Looking among crystals that contain zirconium for one with a given formation energy

To find a crystal among 9 crystals that contain zirconium with a formation energy of −0.521 eV/atom (within 0.100 eV/atom), I calculated candidates one at a time using PBE in VASP.

Based on earlier calculations, the candidates have the following volume per atom:

```
candidate	structure	volume per atom (Å³)
Zr4CoAu	I422	19.8
Zr2Hf4NbN7	C2/m	11.7
ZrHfPb2O6	Amm2	14.8
ZrHfTi2O8	I-4	10.9
ZrHfAsC	P4/mmm	16.7
ZrHgB2O6	R-3	11.7
ZrTiO4	P-4m2	10.9
ZrHfTi2N4	Pmmm	10.9
ZrTi3Si8	Amm2	15.0
```

For crystals that contain zirconium, earlier results suggest that a larger volume per atom usually comes with a higher formation energy, so the choice follows that trend.

1. Starting with ZrTiO4, the result is −3.124 eV/atom.
2. To bring the value up, Zr4CoAu is next, as its volume per atom is larger (19.8 Å³). The result is −0.302 eV/atom.
3. To bring the value down, ZrHfAsC is next, as its volume per atom is smaller (16.7 Å³). The result is −0.561 eV/atom.

Close enough: this is the crystal that was wanted.